Which of 15 crystals that contain zinc has a minimum direct gap of 3.99 eV, within 0.08 eV? We calculate minimum direct gap for one candidate at a time, at the mBJ level with VASP. All structures had previously been relaxed at the LDA level. The table below lists the known mean atomic mass of every candidate.

| candidate | structure | mean atomic mass (u) |
|---|---|---|
| Mg4ZnCdO6 | P2/m | 30.92 |
| Cs2Zn3SN2 | P6/mmm | 65.25 |
| MgZn2S3 | Imm2 | 41.87 |
| MgZn2S3 | P3m1 | 41.87 |
| MgZn4S5 | R3m | 44.61 |
| MgZn2CdO4 | P3m1 | 41.43 |
| MgZn2Se3 | Imm2 | 65.33 |
| Zn2Al3GaO8 | Cm | 29.24 |
| Zn5Se2S3 | R3m | 58.10 |
| ZnCd3S4 | P3m1 | 66.36 |
| Zn2GeSnO6 | R3 | 41.81 |
| Zn4CdSe5 | I-4m2 | 76.88 |
| Mg2Zn3O5 | Cm | 32.47 |
| ZnCdTe2 | P-4m2 | 108.25 |
| Mg3Zn5O8 | Pm | 32.99 |

Among crystals that contain zinc, a higher mean atomic mass has mostly gone with a smaller minimum direct gap in earlier results. The choice of candidates follows this trend.

The first candidate, Mg3Zn5O8, gives a minimum direct gap of 3.27 eV. Next is Zn2Al3GaO8, whose mean atomic mass of 29.24 u is lower. Its result is 4.02 eV. With this, the crystal sought is found after two runs.